Question: at which pressure does the band gap of MnZn3Te3Se (Amm2) reach 0.36 eV, within 0.01 eV? Calculations with PBEsol in GPAW are used to find out. The available settings are 0, 1, 2 and 4 GPa, and no others can be run.

Run 1, at 4 GPa, yields 0.24 eV. With the first run at the end of the range and the result too low, the search can only go one way. 1 GPa comes next and gives 0.43 eV.

On a linear estimate the target lies at about 2.1 GPa. The closest setting that can be run is 2 GPa: 0.36 eV. Close enough to 0.36 eV. Stopped after three runs.

The table gives every run from this search, in order of execution.

```json
[
  {"pressure (GPa)": 4, "band gap (eV)": 0.24},
  {"pressure (GPa)": 1, "band gap (eV)": 0.43},
  {"pressure (GPa)": 2, "band gap (eV)": 0.36}
]
```